Isotropic strain needed for a given shortest interatomic distance in KCl (rock salt)

This entry records a search for the isotropic strain at which KCl (rock salt) attains a shortest interatomic distance of 3.100 Å to within 0.009 Å, using PBEsol in the unnamed plane-wave code. For this question the available runs cover -3, -1.5, 0 and +2 % only.

The search begins at -1.5 %, where the result is 3.075 Å. The value so far is too low, and since stretching the lattice lengthens the bonds, the next setting to try is 0 %, which gives 3.121 Å. The search ends without a setting inside the tolerance. The target of 3.100 Å lies between the results for -1.5 % and 0 %, which are neighbours among the available settings, but both miss it. The closest is 0 %, with 3.121 Å. Interpolating linearly between them places the target at roughly -0.7 %.